I sought the biaxial strain in the (001) plane at which the in-plane stress of FeAs (Pnma) comes to -10.027 GPa with a tolerance of 0.900 GPa, running PBEsol calculations in VASP 6.6.1 at several settings. The available data are limited to the settings -3, -1.5, +1.5 and +3 %.

I started the search at -1.5 %, where the value comes out as -4.897 GPa. It is known that more stretching needs more tensile stress. With the current value too high, this points me towards -3 %, where the result is -10.316 GPa. That is close enough to -10.027 GPa, and the search is complete.